The aim is to find the pressure at which Si3SnO8 (C2/m) has a lattice parameter a of 8.6200 Å, within 0.0060 Å. Each run is a rigid-ion Morse calculation in LAMMPS 22 Jul 2025. Runs are possible at 0, 3, 6 and 9 GPa only.

At 0 GPa, the result is 8.6674 Å.

The current value is too high. Since pressure usually shortens the lattice parameters, the next run uses 6 GPa, which gives 8.6021 Å.

A linear estimate from the last two runs puts the target near 4.4 GPa. The next run is at 3 GPa, the closest setting available, and gives 8.6337 Å.

3 GPa and 6 GPa are adjacent and their results straddle 8.6200 Å. Neither is close enough. 3 GPa gives the smaller deviation, with 8.6337 Å. On a straight line, 8.6200 Å would be reached at about 4.3 GPa.

The following table gives all runs in the order in which they were carried out.

```json
[
  {"pressure (GPa)": 0, "a (Å)": 8.6674},
  {"pressure (GPa)": 6, "a (Å)": 8.6021},
  {"pressure (GPa)": 3, "a (Å)": 8.6337}
]
```